At which pressure does the lattice parameter a of Li4ZnCd3As4 (P-43m) reach 6.043 Å, within 0.010 Å? Calculations with PBE in Quantum ESPRESSO answer this. For this question the available settings are 0, 2, 4 and 6 GPa, and the answer must be drawn from among them.

Starting at 0 GPa, we find 6.251 Å. It helps here to recall that pressure usually shortens the lattice parameters. The value obtained so far is too high, so the next run uses 4 GPa, on the side this indicates, and yields 6.104 Å. The last two runs, joined by a straight line, point to roughly 5.7 GPa. At 6 GPa, the nearest available setting, the result is 6.047 Å. That is within the tolerance, and the search stops here.